We calculate the elastic constant C33 of 11 crystals that contain magnesium one after the other with MACE-MPA-0 in MACE 0.3.16, until a value lies within 6.00 GPa of 52.15 GPa.

Earlier calculations give the volume per atom of each candidate, listed below.

```
candidate           volume per atom (Å³)
Mg4Ta2S9 (P-3c1)                  20.352
SrMgSO (R3m)                      17.688
MgO (wurtzite)                    12.110
MgCu4S5 (R3m)                     18.977
BaMg2Sb2 (P-3m1)                  32.695
Li2MgPb (P6_3/mmc)                22.720
Mg2ZrTiO6 (P4/mmm)                12.723
MgZnGe2Sb4 (I-4)                  30.823
MgCdSe2 (P-3m1)                   22.496
MgTiZnSnO6 (R3)                   11.343
Mg2ZnCuO4 (P4mm)                   9.825
```

Earlier results for crystals that contain magnesium show that those with a larger volume per atom mostly have a lower elastic constant C33. This guides the choice of candidates. Candidate 1, MgTiZnSnO6, yields 198.55 GPa. That is too high, so a crystal with a larger volume per atom comes next: Li2MgPb, with a volume per atom of 22.720 Å³. It gives 59.40 GPa. The result exceeds the target. Moving to a larger volume per atom, we take MgZnGe2Sb4 (30.823 Å³), which gives 52.82 GPa. This crystal meets the target of 52.15 GPa, and the search stops here.